Share of Pd replaced by Co and the net spin moment per atom of Pd (fcc)

For Pd (fcc), the question was at which share of Pd replaced by Co its net spin moment per atom would equal 1.7 μB, within 0.1 μB. It was answered with PBE calculations run in Quantum ESPRESSO. Only 25, 50, 75 and 100 % were available as settings for the runs.

A first run was made at 75 %, giving 1.4 μB.
The value fell short of the target, and one run alone gave no direction. A run at 25 % followed and gave 0.8 μB.
A straight line through the last two runs reached the target at about 100 %. The nearest available setting was 100 %, which gave 1.7 μB.
With 1.7 μB at 100 %, the target was met and the search stopped after three runs.

All runs described above are listed below in the order in which they were carried out.

```
share replaced (%)  net moment per atom (μB)
75                                       1.4
25                                       0.8
100                                      1.7
```